**Crystals that contain titanium: locating a target electron–phonon coupling constant**

Among 13 crystals that contain titanium, which has an electron–phonon coupling constant of 0.55, within 0.02? We calculate the electron–phonon coupling constant for one candidate after another with r2SCAN in the unnamed plane-wave code. Values of Fermi velocity for the candidates, known from earlier calculations, are given in the table.

| candidate | structure | mean Fermi velocity (×10⁵ m/s) |
|---|---|---|
| Ti2NiMo | P4/mmm | 3.153 |
| TiTaW2 | P4mm | 4.267 |
| HfTiN2 | R3m | 4.955 |
| TiTaW2 | Heusler | 5.500 |
| TiNbCN | R3m | 6.461 |
| TiAlAg2 | P4mm | 4.301 |
| TiNbC2 | P-3m1 | 5.216 |
| TiNbRuMo | F-43m | 4.116 |
| HfTiC | R3m | 3.247 |
| TiAlWMo | P4mm | 3.109 |
| HfTiCO | P4/mmm | 6.362 |
| Ti2AlW | P4/mmm | 4.187 |
| Ti2InW | P4/mmm | 3.603 |

In earlier results for crystals that contain titanium, crystals with a higher Fermi velocity mostly have a larger electron–phonon coupling constant. This rule, which applies to crystals that contain titanium, directs the search. A first calculation, for TiTaW2 (P4mm), yields an electron–phonon coupling constant of 0.82. The result exceeds the target. We therefore choose TiAlWMo, whose Fermi velocity is lower (3.109 ×10⁵ m/s), and obtain 0.21. A linear estimate based on the last two runs points to a Fermi velocity of about 3.754 ×10⁵ m/s. Ti2InW, at 3.603 ×10⁵ m/s, is the nearest remaining choice and gives 0.45. From the last two results, a linear estimate gives a Fermi velocity of roughly 3.809 ×10⁵ m/s. Among the candidates left, TiNbRuMo is nearest with 4.116 ×10⁵ m/s. The result is 0.53. The search therefore ends with this crystal.